Which of the crystals of two elements has the wanted volume per atom

Here the question is which of 8 crystals of two elements gives a volume per atom of 10.33 Å³. A deviation of 1.00 Å³ is allowed. The volume per atom is calculated candidate by candidate, using B86bPBE in ABACUS. No calculation is needed for the mean atomic mass. It is known for every candidate, as listed.

| candidate | structure | mean atomic mass (u) |
|---|---|---|
| ZnSe | zinc blende | 72 |
| BaO | rock salt | 77 |
| GaAs | zinc blende | 72 |
| HgTe | zinc blende | 164 |
| InP | zinc blende | 73 |
| MgO | rock salt | 20 |
| PbTe | rock salt | 167 |
| LiF | rock salt | 13 |

The choice is guided by earlier results. In crystals of two elements, the mean atomic mass and the volume per atom mostly rise together. A higher mean atomic mass points to a larger volume per atom. PbTe is calculated first. The result is 35.69 Å³. The value is too high. The next crystal, MgO, has a lower mean atomic mass: 20 u. It gives 9.66 Å³. This is the crystal we were looking for.